Search for a target mean nearest-neighbour distance among crystals that contain rubidium

The aim is to find, among 12 crystals that contain rubidium, one with a mean nearest-neighbour distance of 2.25 Å within 0.02 Å. Candidates are calculated one after the other with PBE in GPAW.

The table below gives the known mean atomic mass of every candidate.

\begin{tabular}{lrr}
\hline
candidate & structure & mean atomic mass (u) \\
\hline
RbKCo2F6 & Fm-3m & 35.64 \\
Rb2Pd3Te4 & Fddd & 111.18 \\
RbLuSe2 & R-3m & 104.59 \\
CsRbSn2I6 & P4/mmm & 121.72 \\
Rb4Br3Cl & Pm-3m & 77.13 \\
RbAgI2 & P-3m1 & 111.78 \\
Rb2MnSe2 & Ibam & 76.76 \\
RbYS2 & R-3m & 59.62 \\
Cs5RbBr6 & P2/m & 102.45 \\
RbLaS2 & R-3m & 72.12 \\
Rb4CuPBr3 & P-6m2 & 75.12 \\
RbK2SbCl6 & Fm-3m & 49.81 \\
\hline
\end{tabular}

Earlier results for crystals that contain rubidium show that those with a higher mean atomic mass mostly have a larger mean nearest-neighbour distance. This trend guides the choice of candidates. Starting with Rb4CuPBr3, the result is 3.14 Å. The result exceeds the target. The next candidate therefore has a lower mean atomic mass: RbK2SbCl6 (49.81 u), which gives 2.98 Å. Being above the target, this calls for a lower mean atomic mass. RbKCo2F6, at 35.64 u, gives 2.24 Å. This crystal meets the target of 2.25 Å within the tolerance, and the search stops.